The question was which of 10 crystals that contain bismuth would reach an effective electron mass of 0.601 mₑ, to within 0.030 mₑ. To answer it, the effective electron mass was calculated for one candidate after another with r2SCAN, using the unnamed code.

Before the search, the band gap of each candidate was collected from earlier calculations:

| candidate | structure | band gap (eV) |
|---|---|---|
| AuBiS2 | P-6m2 | 0.94 |
| NaZr2BiO6 | R3 | 3.71 |
| RbMgBi | P4/nmm | 0.84 |
| MoBiF6 | R-3 | 2.27 |
| AlBiO3 | R32 | 1.50 |
| ScBiSeO2 | Cmcm | 1.33 |
| HfRhBi | half-Heusler | 0.52 |
| AgBiF4 | Cmmm | 1.92 |
| Y2BiSb3Br2O8 | I4mm | 1.18 |
| LiMoBiO6 | Imma | 1.82 |

Earlier results showed a trend for crystals that contain bismuth: those with a larger band gap mostly had a larger effective electron mass. This guided which candidate was tried.

The search began with NaZr2BiO6. Its effective electron mass came out as 0.662 mₑ.

To bring the value down, a candidate with a smaller band gap was needed. The choice was MoBiF6, at 2.27 eV, and its result was 0.832 mₑ.

The result for MoBiF6 moved away from the target, against the rule of thumb, which showed that the band gap was not all that mattered. The search continued. Because the result was too high, the search turned to a smaller band gap. AlBiO3, with a band gap of 1.50 eV, gave 0.599 mₑ.

Since this was close enough to 0.601 mₑ, this crystal was the one looked for and the search ended after three runs.